### Finding the pressure that gives Na2WO4 (spinel) the wanted volume per atom

This memo describes a search for the pressure at which Na2WO4 (spinel) has a volume per atom of 11.04 Å³, within 0.10 Å³. Each run is a calculation with PET-OMAD-S in UPET 0.3.1. Calculations can be run only at the following settings: 0, 5, 10 and 20 GPa.

Starting at 0 GPa, the calculation gives 13.60 Å³. With the result too high, the choice of the next setting follows from the fact that pressure lowers the volume per atom. Running 10 GPa gives 11.94 Å³. A linear estimate from the last two runs puts the target at about 15.4 GPa. We run the nearest available setting, 20 GPa, and get 11.04 Å³. With this result inside the tolerance, the search for 11.04 Å³ is complete after three runs.